Which of 12 crystals of space group I-4m2 that contain tellurium has a volume per atom of 33.9 Å³, within 0.4 Å³? Calculations with Stillinger-Weber in LAMMPS answer this, one candidate at a time. Each candidate's mean atomic mass is known beforehand, as the following table shows.

\begin{tabular}{lr}
\hline
candidate & mean atomic mass (u) \\
\hline
Hg5TeSe2S2 & 135 \\
ZnCd4TeS4 & 77 \\
CdHg2Te3 & 149 \\
CdHgTeSe & 130 \\
Zn3TeSe2 & 80 \\
Zn2CdTe3 & 104 \\
Zn5Te3Se2 & 87 \\
Cd3Hg2Te5 & 138 \\
Cd5TeS4 & 82 \\
Cd5TeSe4 & 101 \\
Zn8Te4SeS3 & 76 \\
Cd3TeS2 & 88 \\
\hline
\end{tabular}

For crystals of space group I-4m2 that contain tellurium, earlier results suggest a simple guide: a higher mean atomic mass usually comes with a larger volume per atom. The choice of candidates follows this rule.

For the first candidate, ZnCd4TeS4, the volume per atom is found to be 25.3 Å³. Since the result falls short of the target, we turn to a higher mean atomic mass and take CdHg2Te3, with 149 u, which gives 33.8 Å³. That agrees with 33.9 Å³ within the tolerance, so this crystal is the one we were looking for.